### What biaxial strain in the (001) plane gives CeO2 (fluorite) the density we are after

You wanted to know what biaxial strain in the (001) plane brings the density of CeO2 (fluorite) to 7.15 g/cm³, give or take 0.02 g/cm³. I ran PBEsol calculations in GPAW to find out. Bear in mind that the only settings available for runs are -2, -1, 0, +1 and +2 %.

I started at 0 %, which gave 7.24 g/cm³. So far the value had come out too high. As stretching a crystal usually lowers its density, the sensible next step was +1 %, and that run gave 7.14 g/cm³. That falls within the tolerance, so no further runs were needed.